Finding a crystal with a wanted density among crystals of space group R3m

The task is to find which of 10 crystals of space group R3m comes to a density of 12.99 g/cm³, allowing 0.30 g/cm³. The candidates are calculated with HSE06 in the unnamed code, one at a time.

Each candidate's mean atomic mass is known in advance and appears in the table below.

\begin{tabular}{lr}
\hline
candidate & mean atomic mass (u) \\
\hline
KNbO3 & 36.0 \\
CuGePS & 49.8 \\
TaNbCN & 75.0 \\
B5As2PN2 & 26.3 \\
Hg5Te2Se3 & 149.5 \\
Zn5Te2Se3 & 81.9 \\
Ta2GaC & 110.9 \\
SiC & 20.0 \\
Cd5Te2Se3 & 105.4 \\
ZnAlAsSe & 61.6 \\
\hline
\end{tabular}

For crystals of space group R3m, previous calculations suggest that a higher mean atomic mass usually goes together with a higher density. The search made use of this trend.

SiC is calculated first, with a result of 3.24 g/cm³. The result lies below the target, so Ta2GaC is tried next, as its mean atomic mass is higher (110.9 u). It gives 13.03 g/cm³. This matches the target of 12.99 g/cm³ within the tolerance, so the search among the crystals ends here.